My aim in this section is to find the biaxial strain in the (010) plane at which Zr2SiGeO8 (Pmmm) attains a volume per atom of 10.543 Å³, to within 0.010 Å³. The calculations were done with PET-MAD-S 1.6+D3(BJ), using UPET. The available data are limited to the settings -1.5, -1, -0.5 and 0 %.

A first calculation at 0 % yields 10.814 Å³. It is known that stretching a crystal usually gives it more volume. With the current value too high, this points me towards -1 %, where the result is 10.632 Å³. From the last two runs, a linear estimate puts the target at roughly -1.49 %. At -1.5 %, the nearest available setting, the result is 10.541 Å³. This meets the target of 10.543 Å³ within the tolerance, which concludes the search.

The following table gathers the runs described above in the order in which they were made.

```json
[
  {"strain (%)": 0, "volume per atom (Å³)": 10.814},
  {"strain (%)": -1, "volume per atom (Å³)": 10.632},
  {"strain (%)": -1.5, "volume per atom (Å³)": 10.541}
]
```